Task: find which of 12 crystals that contain bismuth has a maximum zone-centre phonon frequency without LO shift of 527 cm⁻¹, within 20 cm⁻¹. The maximum zone-centre phonon frequency without LO shift is calculated for one candidate at a time with PBEsol in VASP. The following volumes per atom come from earlier calculations on the candidates.

| candidate | structure | volume per atom (Å³) |
|---|---|---|
| Ba2BiSbO6 | C2/m | 15.56 |
| Sr2BiSbO6 | C2/m | 14.73 |
| CuAgPdBi | F-43m | 17.48 |
| Bi3Sb | Pm | 33.52 |
| Sc3BiO6 | R3 | 12.53 |
| TiBiO3 | cubic perovskite | 12.07 |
| Mg3BiSb | P3m1 | 26.64 |
| RbZnBi | P4/nmm | 32.16 |
| CuAgBi2O4 | P-6m2 | 17.63 |
| GeBiTe2 | P2/m | 29.50 |
| PbBiClO2 | Cmcm | 19.14 |
| Ga2In2Bi3As | Pmm2 | 32.23 |

Earlier results for crystals that contain bismuth indicate that those with a larger volume per atom mostly have a lower maximum zone-centre phonon frequency without LO shift, and the search uses this.

The first candidate is CuAgPdBi, with a maximum zone-centre phonon frequency without LO shift of 131 cm⁻¹.

To raise the result, TiBiO3 is tried, with a smaller volume per atom of 12.07 Å³. It gives 544 cm⁻¹.

This crystal is the one sought, and the search ends.